Calculations with PBEsol in Quantum ESPRESSO were used to find the pressure that brought the volume per atom of CsCdCl3 (cubic perovskite) to 28.227 Å³, within 0.050 Å³. We could run the calculations at 0, 0.5, 1 and 1.5 GPa, and at no other settings.

Run 1 was made at 1 GPa and gave 27.524 Å³. Result too low. Because pressure lowers the volume per atom, the search moved to 0 GPa, which returned 28.261 Å³.

The search ended here, since the result was inside the tolerance. Total: two runs. Between the runs, interpolation gave about 0.046 GPa as the setting for exactly 28.227 Å³.